Our goal here: a mean nearest-neighbour distance of 2.63 Å for SrAl2Si2 (P-3m1), within 0.01 Å, by choosing the right pressure. All runs are done with PBE+D3 in CP2K. Runs can only be done at the following settings: 0, 1.5, 3 and 6 GPa.

At 3 GPa, our first calculation gives 2.61 Å. It helps to remember that pressure usually brings the atoms closer together. Our value is too low, so 1.5 GPa is the next setting on the right side, and it gives 2.63 Å. That falls within the tolerance, so the search is finished.